Among 8 crystals with the Heusler structure that contain tin, a crystal with a Fermi velocity of 5.46 ×10⁵ m/s is sought, within a tolerance of 0.30 ×10⁵ m/s. Each candidate is calculated in turn, with SCAN in VASP. For all candidates, the mean atomic mass is available in advance. The values are as follows.

| candidate | mean atomic mass (u) |
|---|---|
| LiAg2Sn | 85.35 |
| LiNi2Sn | 60.76 |
| ScNi2Sn | 70.26 |
| Ag2AuSn | 132.85 |
| ZrNi2Sn | 81.83 |
| Ni2RuSn | 84.29 |
| Ni2AgSn | 85.99 |
| MgNi2Sn | 65.10 |

Previous results for crystals with the Heusler structure that contain tin point to a common tendency, namely that a higher mean atomic mass mostly accompanies a higher Fermi velocity. This informs the choice.

Starting with LiAg2Sn, the result was 12.34 ×10⁵ m/s.

Too high. Following the rule of thumb, LiNi2Sn was chosen next for its lower mean atomic mass of 60.76 u, and it gave 5.30 ×10⁵ m/s.

The result matches the target of 5.46 ×10⁵ m/s, so this is the crystal that was looked for. The search took two runs.